Here the task is to find the strain along [111] under uniaxial stress that brings the density of SrSnO3 (cubic perovskite) to 6.330 g/cm³, with a tolerance of 0.006 g/cm³. The runs are done with rigid-ion Morse in LAMMPS 22 Jul 2025. I can only run the calculation at -2, -1, 0, +1 and +2 %, so I will restrict the search to these settings.

At +2 % I obtain 6.213 g/cm³. So far the result is too low, and I know that stretching a crystal usually lowers its density. That points me to 0 %. It gives 6.274 g/cm³. A linear estimate based on the last two runs points to about -1.8 %. At -2 %, the nearest available setting, the result is 6.333 g/cm³. This is close enough to the target of 6.330 g/cm³, and the search ends after three runs.